For ScAl2GaO6 (R3), we looked for the biaxial strain in the (0001) plane at which the minimum direct gap was 4.58 eV, give or take 0.05 eV. We ran r2SCAN in VASP at one setting after another. We did not relax the structures in this step. They had already been relaxed with PBE. We restricted ourselves to 0, +1.5, +3 and +4.5 %, because no calculations could be carried out at any other setting.

At 0 %, the first calculation gave 4.90 eV. We had started at one end of the range, and the result there was already too high. Because no setting lay further out on that side, the search could only continue in the other direction. The next run used +3 % and returned 4.21 eV.

Using a linear estimate from the last two runs, we expected the target at about +1.4 %. The run at +1.5 %, the nearest available setting, gave 4.55 eV. The value lay within the tolerance, and the search was complete after three runs.